# Search over thickness of a hydrogen-capped film with (10-10) faces for a given minimum direct gap of SiC (wurtzite)

Task: set the thickness of a hydrogen-capped film with (10-10) faces so that the minimum direct gap of SiC (wurtzite) is 2.920 eV, within 0.030 eV. Method: PBE. Program: GPAW. Calculations can be done at 5.4, 8, 10.7 and 13.4 Å and at no other setting.

Run 1 is at 5.4 Å. It gives 3.466 eV. The value from the first run is too high. That run used an extreme setting, so only one direction is left. We take 10.7 Å next. The result is 2.996 eV. The direction was right. The next run is at 13.4 Å, further along. Result: 2.918 eV. The target 2.920 eV is met within the tolerance. The search ends here.